Suppose we want the density of SrScCu10 (P6/mmm) to be 7.208 g/cm³, within 0.050 g/cm³. At which pressure does this happen? We find out through calculations with PBE, run in GPAW 26.7.0. Only 0, 4, 8 and 16 GPa are available as settings for the runs, and any answer must be chosen from among them.

The first run is made at 0 GPa and gives a value of 6.949 g/cm³.

With a value that is too low, we can use what physics tells us to pick the next setting. In this case pressure raises the density, which points toward 4 GPa, and that setting gives 7.219 g/cm³. This is close enough to 7.208 g/cm³ to count as a match, so no further runs are needed. In total we made two runs.